The question here is which biaxial strain in the (100) plane brings the mean nearest-neighbour distance of AuPdSn6Bi2 (P2) to 2.825 Å, within 0.001 Å. I ran PBEsol in VASP to find it. The available runs cover -2.4, -1.2, 0, +1.2 and +2.4 % and nothing in between.

Starting at -1.2 %, I obtain 2.818 Å. At this point the value was too low, and it is known that stretching a crystal usually moves its atoms apart. Following that, I tried 0 %, which gave 2.825 Å. This lies close enough to the target of 2.825 Å, and I stopped after two runs.